For SrO (rock salt), we searched for the shear strain ε_xy at which the energy above the undeformed crystal equals 4.7 meV/atom to within 0.2 meV/atom, using PBE as implemented in the unnamed code. The setting can take only the values +0.57, +0.86, +1.43, +1.71 and +2 %, and no other values were available for the calculations.

The first run, at +0.57 %, gives 0.4 meV/atom. At this point the value is too low. It is known that the energy rises as the crystal is deformed further. Following this, we chose +0.86 %, which gives 0.9 meV/atom.

The last step helped but was not large enough. A run further on, at +1.71 %, gives 3.5 meV/atom. The value approached the target without reaching it, so the next run is further along, at +2 %. This yields 4.8 meV/atom. This is within the tolerance of the target, and the search ends here.